### Progress on adjusting strain along [0001] under uniaxial stress to bring the density of TaNbVC2 (R3m) to a target value

We want to find the strain along [0001] under uniaxial stress at which the density of TaNbVC2 (R3m) comes to 9.58 g/cm³, to within 0.01 g/cm³, using PBE calculations in VASP. Only the settings 0, +0.75, +1.5 and +2.25 % are available for runs.

The first run, at +2.25 %, gives 9.52 g/cm³. Our current value was too low. Physics helps here: stretching a crystal usually lowers its density. That fixes the side of the next setting, +1.5 %, and the run there gave 9.55 g/cm³. Taking a straight line through the last two runs, we expect the target near +0.75 %. The run at +0.75 %, the nearest setting available, gives 9.58 g/cm³. With 9.58 g/cm³ at +0.75 %, the target is reached, and the search is complete after three runs.

The following table gives every run from this report, listed in the order in which it was done.

```
strain (%)  density (g/cm³)
2.25                   9.52
1.5                    9.55
0.75                   9.58
```